The task is to find which of 12 crystals that contain germanium has a minimum optical phonon frequency of 104.77 cm⁻¹, give or take 3.00 cm⁻¹. Each candidate is calculated in turn with PBE, using CP2K. Previous calculations have established the volume per atom of every candidate. These values are collected in the following table.

| candidate | volume per atom (Å³) |
|---|---|
| Ti2Pt2SiGe (P-4m2) | 17.541 |
| Si2Ge2PbC (Imm2) | 22.059 |
| Ge3Sn (P-3m1) | 27.120 |
| SrScGeH (P-6m2) | 21.458 |
| SiGe (P3m1) | 22.024 |
| Si7Ge (P-43m) | 20.782 |
| Si5Ge6Sn (C2) | 23.275 |
| SrGaGeH (P3m1) | 20.054 |
| Si3GeSn2 (I-4m2) | 26.044 |
| NbWMo2Ge8 (Pmmm) | 15.864 |
| GeSnPb4 (P3m1) | 39.476 |
| SiGe2 (C2/m) | 22.668 |

Earlier results for crystals that contain germanium show that those with a larger volume per atom mostly have a lower minimum optical phonon frequency. This trend guides the choice among the candidates.

Starting with SiGe, we find a minimum optical phonon frequency of 64.73 cm⁻¹. To bring the value up toward the target, we take NbWMo2Ge8, with a smaller volume per atom of 15.864 Å³. Its result is 116.05 cm⁻¹. A linear estimate from the two latest results suggests a volume per atom of roughly 17.218 Å³. Among those not yet tried, Ti2Pt2SiGe is nearest, with 17.541 Å³. Its result is 110.72 cm⁻¹. Following a straight line through the latest pair of results gives a volume per atom of about 19.413 Å³. At 20.054 Å³, SrGaGeH is the closest candidate left, and it gives 105.02 cm⁻¹. With 105.02 cm⁻¹, SrGaGeH meets the target of 104.77 cm⁻¹. The search took four runs.